The question addressed here is at which pressure the electronic permittivity of Al2SeS (P-6m2) reaches 7.27, within 0.04. It is answered by PBE+D3(BJ) calculations in VASP 6.6.1. The available runs are restricted to 0, 1, 2 and 4 GPa, and no intermediate settings can be computed.

The first run, at 0 GPa, gives 6.42. The search began at an extreme of the available settings. The value obtained there was too low, which leaves only settings on one side. Of these, 1 GPa is taken next and gives 6.69. A straight line through the last two runs reaches the target at about 3.1 GPa. The nearest available setting, 4 GPa, gives 7.27. The result is within the tolerance, so the search is complete after three runs.